Which biaxial strain in the (001) plane gives SnSiO4 (Cmmm) a minimum direct gap of 1.689 eV, to within 0.020 eV? Calculations with PBEsol+D3(BJ) in SIESTA are used to find out. Consider only -0.75, 0, +0.75 and +1.5 %, since runs at any other setting are not possible here.

A first calculation at 0 % gives 1.766 eV. This is too high. One run does not show which direction lowers the value, so a second run is made at −0.75 %. It gives 1.893 eV. A straight line through the last two runs reaches the target at about +0.45 %. The nearest available setting is +0.75 %, which gives 1.642 eV. Result. Between 0 % and +0.75 % there is no further setting, and the target 1.689 eV lies between their results. Neither is within the tolerance. The best available choice is +0.75 %, which gives 1.642 eV. Interpolating linearly, the target corresponds to about +0.47 %.

The runs described above are listed below in the order in which they were made.

```
strain (%)  minimum direct gap (eV)
0                             1.766
−0.75                         1.893
0.75                          1.642
```